Finding the pressure that gives LiI (rock salt) the lattice parameter a we want

We run UPET with PET-OMAD-S on LiI (rock salt) and change the pressure until the lattice parameter a lands on 5.855 Å, within 0.007 Å. Here the calculations cover 0, 0.5, 1 and 2 GPa and no other settings.

Our first try is at 0 GPa, and it comes out at 5.898 Å.
Right now we are too high. Here the physics helps: pressure usually shortens the lattice parameters. That points us to 0.5 GPa, which gives 5.856 Å.
This one lands close enough to 5.855 Å, inside the tolerance, and the search ends.